Pressure and the density of SiO2 (C2)

We seek the pressure at which SiO2 (C2) has a density of 2.6 g/cm³, within 0.1 g/cm³. The answer comes from PET-OMat-S+D3(BJ) calculations in UPET 0.3.1. Only the settings 0, 2.5, 5 and 10 GPa are available for runs.

A first run at 0 GPa gives 1.9 g/cm³. The current result is too low. Because pressure raises the density, the search turned to 2.5 GPa, which gave 2.0 g/cm³. The step helped but was too small. Going on to 5 GPa gives 2.2 g/cm³. The last two runs define a straight line. It meets the target near 10.0 GPa. The nearest setting we can use is 10 GPa, which gives 2.6 g/cm³. The value falls within the tolerance. The search took four runs in all.